### Which biaxial strain in the (111) plane gives AlSb (zinc blende) the right strain normal to the plane

Here we're looking for the biaxial strain in the (111) plane that gives AlSb (zinc blende) a strain normal to the plane of -0.50 %, within 0.10 %. The calculations are done with PET-OMat-S+D3(BJ) in UPET 0.3.1. The runs are limited to -2, -1, +1 and +2 %, with nothing in between.

We start at -2 % and get 1.19 %.

So far the result is too high. The physics helps here: a crystal that is stretched in a plane usually gets thinner across it. Following that, we pick +1 %, which comes out at -0.55 %.

This is close enough to -0.50 %, within the tolerance, so the search is done after two runs.